## Density of CdS (zinc blende) as a function of share of S replaced by Se

At which share of S replaced by Se does the density of CdS (zinc blende) reach 5.603 g/cm³, within 0.040 g/cm³? Calculations with PBEsol+D3 in SIESTA 5.4.2 are used to find out. The available settings are limited to 0, 25, 50, 75 and 100 %.

First up is 25 %, giving 5.177 g/cm³. The result falls short of the target. To see which way to go, a second run at 0 % follows, giving 4.943 g/cm³. A linear estimate from the last two runs points to about 71 %. The closest setting we can use is 75 %, and it gives 5.587 g/cm³. This result is within tolerance, and the search is done.